# Tuning the lattice parameter a of CsTlI2 (P-3m1) by means of the share of Tl replaced by In

At what share of Tl replaced by In does the lattice parameter a of CsTlI2 (P-3m1) reach 5.1790 Å, to within 0.0004 Å? This is answered with a series of PBE calculations in VASP. Calculations can be carried out only at 0, 25, 50, 75 and 100 %, so any answer is restricted to these settings.

Starting at 25 % gives a value of 5.1813 Å. The value is above the target. With only one point, the direction is not yet known, so the next run is at 0 %, giving 5.1842 Å.

A linear estimate from the last two results puts the target at roughly 45 %, so the next run is at 50 %. It gives 5.1790 Å. With this value inside the tolerance, the workflow finishes.